Problem: find the biaxial strain in the (100) plane at which the volume per atom of ZrSi2GeO8 (C2) reaches 16.37 Å³ within 0.08 Å³. The volume per atom is calculated with PBEsol in GPAW 26.7.0. Calculations are available only at the following settings: -4.5, -3, -1.5 and 0 %.

At 0 % the calculation yields 16.89 Å³.

Present result: too high. Relevant relation: stretching a crystal usually gives it more volume. Next setting: −3 %. Result at −3 %: 15.83 Å³.

A straight line through the two most recent runs puts the target at roughly −1.5 %. The next run uses −1.5 %, the closest possible setting, and yields 16.34 Å³.

The result lies within the tolerance, so the search ends here.